### Picking a crystal by its minimum direct gap from crystals of three elements

Which of 11 crystals of three elements has a minimum direct gap of 3.573 eV, within 0.100 eV? I calculate the minimum direct gap with r2SCAN in VASP 6.6.1, one candidate at a time. For each candidate I already have the mean atomic mass, shown in the table below.

```
candidate         structure  mean atomic mass (u)
Cd6Te5Se               P31m                 116.0
InAlSb2                 R3m                  96.3
Li6ZnS4              P6_3mc                  21.4
CaClF                P4/nmm                  31.5
LiPSe2                 C2/m                  49.0
WTeO6                  P2_1                  50.9
Na2Zn2O3             P2_1/c                  32.1
RbTaN2                 R-3m                  73.6
In8As5P3               Amm2                  86.6
Sc3InN4              P2_1/m                  38.2
ScBiO3     cubic perovskite                  60.4
```

I choose the candidates using a trend from earlier results: among crystals of three elements, the minimum direct gap is mostly smaller where the mean atomic mass is higher.

I begin the search with ScBiO3 and obtain 1.398 eV. The result is below the target. I therefore choose Li6ZnS4, with a lower mean atomic mass of 21.4 u, and get 3.512 eV. So this crystal is the one I wanted, and I stop here.